Which of 13 crystals that contain phosphorus has a density of 3.186 g/cm³, within 0.100 g/cm³? The density is calculated for one candidate at a time, with PET-OMat-S in UPET. For every candidate, the mean atomic mass is known in advance and given below.

```
candidate      structure  mean atomic mass (u)
Al4As3P             Pmm2                 45.46
AlSbP2             P-4m2                 52.67
Ga5InSb3P3            Pm                 76.80
Al3GaIn4As4P4         P1                 64.60
Al4AsPN2              Pm                 30.23
Be2Ge2AsP3            Pm                 41.39
Ga2BAsP2           I-4m2                 47.85
AlGaInP3          P6_3mc                 50.74
InBP2                R3m                 46.89
Al3Ga3As4P2           Cm                 54.31
Al2Ga2InAs2P3         Cm                 55.10
BaFe2AsP            I4mm                 70.98
NbP            NiAs type                 61.94
```

Earlier results indicate that, for crystals that contain phosphorus, the density is mostly higher where the mean atomic mass is higher. The choice of candidates follows this pattern. For InBP2, the first candidate, the calculated density is 4.259 g/cm³. This is too high, so a crystal with a lower mean atomic mass is tried next: Al4AsPN2, whose mean atomic mass is 30.23 u. It gives 3.197 g/cm³. This crystal meets the target within the tolerance, which ends the search after two runs.